We look for the share of Tl replaced by Zn that brings the density of YTl (CsCl type) to 6.58 g/cm³ within 0.30 g/cm³, calculating with LDA in ABINIT 10.8.3. Calculations are available only at the following settings: 0, 33.3, 66.7 and 100 %.

Starting at 0 %, the result is 9.66 g/cm³.

The value obtained at the extreme setting used first is too high. This leaves only the settings on one side to be examined, beginning with 66.7 %, for which the calculation gives 7.37 g/cm³.

The last two runs, joined by a straight line, point to roughly 90 %. The closest setting that can be used is 100 %, and it yields 6.11 g/cm³.

The target of 6.58 g/cm³ lies between the results for 66.7 % and 100 %, which are neighbouring settings, but neither result is within the tolerance. The closest is 100 %, with 6.11 g/cm³. A straight line between the two results reaches the target at about 88 %.